Problem: which of the 13 crystals that contain oxygen has a mean nearest-neighbour distance of 2.005 Å, to within 0.030 Å? The mean nearest-neighbour distance is calculated with rev-vdW-DF2 in VASP, one candidate at a time. Each candidate's mean atomic mass is already available and is listed here.

| candidate | structure | mean atomic mass (u) |
|---|---|---|
| PbO | Cmce | 112 |
| RuO4 | P-43n | 33 |
| CO2 | fluorite | 15 |
| CsGaO2 | P4/mmm | 59 |
| AlSbO3 | P4mm | 39 |
| Cd3Sn5O8 | P4mm | 66 |
| Ba2NbSbO6 | Pmm2 | 59 |
| Na2HfSnO4 | Cm | 51 |
| TaRuPb2O6 | Pmm2 | 79 |
| MgSnO2 | Pm | 44 |
| Sn2S3O12 | R-3 | 31 |
| VO4 | C2/c | 23 |
| Ga2Ge4O11 | P-1 | 36 |

Among crystals that contain oxygen, a higher mean atomic mass has mostly gone with a larger mean nearest-neighbour distance in earlier results, and we use this to choose. The calculation for Ga2Ge4O11, taken first, gives 1.765 Å. The result is too low, so a crystal with a higher mean atomic mass comes next: CsGaO2, with a mean atomic mass of 59 u. It gives 2.223 Å. A linear estimate from the last two results gives a mean atomic mass of roughly 48 u. The closest remaining candidate is Na2HfSnO4, at 51 u, which gives 2.124 Å. A straight line through the last two results puts the target at a mean atomic mass of about 41 u. Of those left, AlSbO3 is nearest (39 u) and gives 1.912 Å. Linearly, the target corresponds to a mean atomic mass of about 44 u. Among the remaining crystals, MgSnO2, with 44 u, is nearest. It gives 2.020 Å. This crystal therefore meets the requirement, which ends the search.